### Search among crystals that contain germanium for a target band gap

Target: a band gap of 5.0 eV, within 0.2 eV. Candidates: 13 crystals that contain germanium. Each is calculated in turn with B3LYP in VASP 6.6.1. The calculations use structures relaxed beforehand with PBEsol.

The mean atomic mass is known for all candidates and is given here.

| candidate | structure | mean atomic mass (u) |
|---|---|---|
| MgSc2GeO6 | P4/mmm | 28.28 |
| SiGeO4 | F-43m | 27.45 |
| SiGeAs2O | Cc | 53.31 |
| HfSi4GeN8 | F-43m | 33.97 |
| SiGeO4 | P2_1 | 27.45 |
| Na2GeTeO6 | R3 | 34.22 |
| Si3Ge5Sn2 | I-4m2 | 68.48 |
| SiGe3 | P3m1 | 61.49 |
| Si7Ge | R3m | 33.65 |
| GePbTeSe | R3m | 121.60 |
| Ge2SiN4 | Cc | 32.77 |
| Y2MoGeS8 | I-4m2 | 50.24 |
| Ge2SiN4 | R3m | 32.77 |

For crystals that contain germanium, earlier results indicate that the band gap is mostly smaller where the mean atomic mass is higher. The search uses this to decide which candidate to try. First candidate: GePbTeSe, with 1.3 eV. This is too low. The next candidate is Si3Ge5Sn2, whose mean atomic mass is lower, at 68.48 u. It gives 1.1 eV. The rule of thumb fails for Si3Ge5Sn2. Its result lies further from the target. Other things than the mean atomic mass matter too. Search continues. To raise the result, the next candidate needed a lower mean atomic mass. SiGeO4 (F-43m), with 27.45 u, gave 6.5 eV. Linear estimate: a mean atomic mass of about 38.85 u. Nearest remaining candidate: Na2GeTeO6, with 34.22 u. Result: 4.9 eV. This is the crystal searched for. The search ends.